The task is to find the pressure at which Ni2Pd7Sn2Sb (P-3m1) has a lattice parameter c of 10.752 Å, to within 0.010 Å. The calculations use r2SCAN in VASP 6.6.1. The calculations can be set up for the following settings and no others: 0, 4, 8 and 12 GPa.

A first run at 0 GPa returns 10.914 Å.

It is known that pressure usually shortens the lattice parameters. The value so far is too high, so the next run uses 8 GPa, with a result of 10.757 Å.

The result lies within the tolerance, and the target of 10.752 Å is met after two runs.